Which of 14 crystals that contain molybdenum has a formation energy of -0.683 eV/atom, within 0.030 eV/atom? We answer this by calculating one candidate at a time with rev-vdW-DF2 in VASP 6.6.1.

We begin from values obtained in earlier calculations. The volume per atom of each candidate is shown below.

| candidate | volume per atom (Å³) |
|---|---|
| NbReMo2S8 (P3m1) | 18.1 |
| Mo3Se4O5 (Amm2) | 21.1 |
| MoSeS (R3m) | 19.1 |
| TaMoTe2S2 (P3m1) | 22.1 |
| W3MoTe4Se4 (P3m1) | 22.9 |
| MoGeSe2S2 (Cm) | 21.0 |
| ZrMoTe4 (P2/m) | 26.7 |
| TaMoSe4 (P2/m) | 21.0 |
| Mo3Se2S4 (P3m1) | 18.5 |
| MoSnS4 (C2/m) | 20.7 |
| WMo3O8 (Pmm2) | 11.5 |
| PtMoSnS6 (P3m1) | 19.8 |
| WMoTe3S (Pmc2_1) | 23.8 |
| TaW2MoTe8 (Pmm2) | 25.7 |

To guide the choice, we rely on a trend seen in earlier results for crystals that contain molybdenum: where the volume per atom is larger, the formation energy is mostly higher as well.

The first calculation, for MoSnS4, gives -0.546 eV/atom.

That is too high, so a crystal with a smaller volume per atom is next: PtMoSnS6, with a volume per atom of 19.8 Å³. It gives -0.516 eV/atom.

PtMoSnS6 does not follow the rule of thumb: its result lies further from the target. This shows that the volume per atom is not all that matters. The search continues. Since we are above the target, we move to a smaller volume per atom. Mo3Se2S4, at 18.5 Å³, gives -0.666 eV/atom.

The search is complete: this is the crystal we were after, found after three runs.